Goal: a median optical transition energy of 3.22 eV (tolerance 0.06 eV) for MoSi2 (P6_222), by adjusting the share of Si replaced by Ge. Method: r2SCAN (shifted to the HSE03 gap) in VASP. Only the settings 0, 33.3, 50 and 83.3 % are open to me for calculations.

I started at 0 % and obtained 3.72 eV. Because the first result was too high at the extreme setting, only one side of the range is left to search. I took 33.3 % next and obtained 3.26 eV. The result lies within the tolerance of the target, so no further runs are needed.